Calculations with PBE in SIESTA, made one candidate at a time, are used to find which of 11 films with (001) faces reaches an electron affinity of 1.1 eV, within 0.1 eV.

For each candidate, the band gap has already been calculated. Those values are as follows.

```
candidate     crystal structure                    film  band gap (eV)
InCl(001)                     –  9 Å, In at the surface            2.0
BaSiN2(001)                Cmce                   3.8 Å            1.6
LiO2(001)                  Pnnm                   5.3 Å            0.3
Na4SnS4(001)            P-42_1c                   7.0 Å            2.1
Ge(001)                 diamond        11.5 Å, H-capped            0.8
NaLuO2(001)            I4_1/amd                   7.5 Å            3.1
ZrTiO4(001)                P2/c                   5.1 Å            3.0
HfO2(001)                rutile                   4.9 Å            2.7
SiO2(001)                rutile                   8.1 Å            2.2
ZrHfO4(001)                P2_1                  15.8 Å            3.3
ZnSnO3(001)                C2/m                  12.0 Å            1.3
```

Looking at earlier results for films with (001) faces, a larger band gap generally comes with a smaller electron affinity. This trend, limited to films with (001) faces, shapes the search. We start with Ge(001), which gives 3.8 eV. Too high, so we turn to a larger band gap, choosing SiO2(001) (2.2 eV), which gives 4.5 eV. The result for SiO2(001) moved away from the target, against the rule of thumb, so the band gap is not all that counts. The search goes on. To bring the value down, the next choice has a larger band gap: ZrHfO4(001), at 3.3 eV, giving 1.1 eV. That settles it: this is the crystal that meets the target of 1.1 eV.